**Matching a wanted band gap within a set of films with (110) faces that contain nitrogen**

We look for a band gap of 0.989 eV, within 0.100 eV, among 16 films with (110) faces that contain nitrogen. Each candidate is calculated separately. The method is PBE, the program VASP.

The mean nearest-neighbour distance of every candidate is known from earlier calculations. Here they are.

```
candidate       crystal structure                     film  mean nearest-neighbour distance (Å)
MgSiN2(110)                 I-42d                    9.8 Å                               1.8063
Hf2TiN3(110)               I4/mmm                    4.5 Å                               2.1622
Al2B5N7(110)                    –   9 Å, Al at the surface                               1.5972
In3P2N(110)                     –   13 Å, N at the surface                               2.3804
Al2Ga2PN3(110)               Fmm2                    4.8 Å                               1.8772
Zr2TiN3(110)               I4/mmm                    6.8 Å                               2.1564
ZrTiN2(110)                P4/mmm                    4.5 Å                               2.1218
GaInN2(110)                 I-42d                    6.8 Å                               1.9660
Ca3BN3(110)                P4/mmm                    7.6 Å                               1.8924
ZrInCN(110)                P4/mmm                    7.0 Å                               2.2459
NbNO(110)                  I4_1md                    4.2 Å                               1.8775
ZrN(110)                rock salt                   16.3 Å                               2.2470
InN(110)                rock salt                    6.7 Å                               2.2342
BaSrMg4N4(110)                  –  11 Å, Sr at the surface                               2.1688
LiPN2(110)                  I-42d                    4.8 Å                               1.6902
LaNO4(110)               I4_1/amd                    7.5 Å                               1.5709
```

The mean nearest-neighbour distance helps us here. In earlier results for films with (110) faces that contain nitrogen, crystals with a larger mean nearest-neighbour distance mostly had a smaller band gap.

The first candidate is Hf2TiN3(110). Its band gap comes out as 0.000 eV. This lies below the target. So we move to a smaller mean nearest-neighbour distance. GaInN2(110) has 1.9660 Å and gives 0.800 eV. A linear estimate through the two most recent results gives a mean nearest-neighbour distance of about 1.9196 Å. Of the candidates still available, Ca3BN3(110) lies nearest at 1.8924 Å, and its result is 0.868 eV. The straight line through the last two results reaches the target at a mean nearest-neighbour distance of about 1.7614 Å, and MgSiN2(110) (1.8063 Å) is closest among those left. It gives 2.559 eV. Linear estimate puts the mean nearest-neighbour distance at about 1.8862 Å, so NbNO(110) (1.8775 Å) is next. It gives 1.070 eV. It is within the tolerance, so the search ends with this crystal.